### On the biaxial strain in the (001) plane required for a given volume per atom of NbMnAlCo (F-43m)

Which biaxial strain in the (001) plane brings the volume per atom of NbMnAlCo (F-43m) to 12.218 Å³, within 0.010 Å³? Calculations with LDA in SIESTA 5.4.2 can answer this. Calculations can only be run at the following settings: -1.5, -1, -0.5 and 0 %.

At 0 %, the calculation gives 12.427 Å³. At this point the result is too high. It is known that stretching a crystal usually gives it more volume, so the search moves to -0.5 %. This gives 12.354 Å³. Linearly, the target would be reached at about -1.43 %. The nearest setting available is -1.5 %, and it yields 12.215 Å³. That is close enough to the target of 12.218 Å³, and the search concludes after three runs.